Finding a target formation energy among crystals that contain cadmium

The runs below search 10 crystals that contain cadmium for one whose formation energy is -0.42 eV/atom, allowing 0.02 eV/atom either way. Each run covers one candidate and uses PBE in VASP.

The table below lists the mean nearest-neighbour distance of each candidate, taken from earlier calculations.

| candidate | structure | mean nearest-neighbour distance (Å) |
|---|---|---|
| MgZn4CdSe2S4 | C222 | 2.4187 |
| KCdF3 | cubic perovskite | 2.4204 |
| ZnCdSn3Se5 | Cm | 2.7446 |
| ZnCd4O5 | I4/mmm | 2.2633 |
| ZnCd2HgTe2Se2 | Pm | 2.6450 |
| MgCdCo4O6 | Cm | 1.9925 |
| Zn3CdTe2Se2 | Cmm2 | 2.5811 |
| Cd4CuAg7 | P-3m1 | 2.7896 |
| Zn4CdSe5 | I-4m2 | 2.5078 |
| MgZnCd6Hg2Te10 | Pm | 2.8240 |

Among crystals that contain cadmium, earlier results suggest that a larger mean nearest-neighbour distance mostly goes with a higher formation energy. The search uses this to choose the next candidate.

The first candidate is ZnCd2HgTe2Se2, and its formation energy comes out as -0.45 eV/atom. The last result is too low, so a crystal with a larger mean nearest-neighbour distance is next: Cd4CuAg7, whose mean nearest-neighbour distance is 2.7896 Å. It gives 0.03 eV/atom. That is above the target. The next candidate therefore has a smaller mean nearest-neighbour distance: ZnCdSn3Se5, at 2.7446 Å, which gives -0.42 eV/atom. With this result the search is complete. It took three runs in total.